Here we have 10 crystals of space group R-3c, and we want the one whose elastic constant C44 is 13 GPa, give or take 2 GPa. The elastic constant C44 of each candidate gets calculated with MACE-MPA-0 in MACE, one after the other. We can write down the mean nearest-neighbour distance for each candidate, since earlier calculations already give it:

| candidate | mean nearest-neighbour distance (Å) |
|---|---|
| LuScO3 | 2.0266 |
| AlGaSe3 | 2.4272 |
| Al5Ni | 2.7247 |
| LiBiO3 | 1.9746 |
| Al2O3 | 1.8726 |
| LuYO3 | 2.1823 |
| Cu5W | 2.5779 |
| Al5Cu | 2.7675 |
| ScCoO3 | 1.9604 |
| Zr3N | 2.2662 |

So for crystals of space group R-3c, earlier results say the mean nearest-neighbour distance and the elastic constant C44 mostly move in opposite directions. A larger mean nearest-neighbour distance tends to mean a lower elastic constant C44, and we pick on that basis.

First up is Cu5W, at 42 GPa.

That is too high, so a crystal with a larger mean nearest-neighbour distance comes next: Al5Cu, with a mean nearest-neighbour distance of 2.7675 Å. It gives 14 GPa.

This is the crystal that meets 13 GPa, and we stop.